## A screen of crystals that contain selenium by minimum direct gap

This part of the data set asks which of 9 crystals that contain selenium has a minimum direct gap of 1.1 eV, within 0.1 eV. The minimum direct gap is calculated for one candidate at a time with PBE+D3(BJ) in GPAW.

The table below lists the mean atomic mass of each candidate, which was known before the search began.

```
candidate    structure  mean atomic mass (u)
ZrSnSe3S          P3m1                  79.8
W2SeS3            P2/m                  90.5
ZrHf3Se5S3        P3m1                  93.1
W2MoSe2S4           Cm                  83.3
Hf5Se4S6         P-3m1                  93.4
HfSeS             P2/m                  96.5
BiSbTe2Se           Pm                 133.0
In8Te2Se3S3         Pm                  94.2
W2TeSe3         Pmn2_1                 122.0
```

Among crystals that contain selenium, earlier results suggest that the minimum direct gap mostly falls as the mean atomic mass rises. The search uses this to choose the next candidate.

The search begins with W2MoSe2S4, which gives 1.5 eV. Too high, so the next choice is HfSeS, whose mean atomic mass is higher (96.5 u). The result is 0.6 eV. By a linear estimate from the last two results, the target corresponds to a mean atomic mass near 89.2 u. The closest remaining candidate is W2SeS3 (90.5 u), which yields 1.3 eV. A linear estimate from the last two results places the target near a mean atomic mass of 92.2 u. The closest remaining candidate is ZrHf3Se5S3, at 93.1 u. It gives 1.1 eV. This crystal meets the target of 1.1 eV, which ends the search.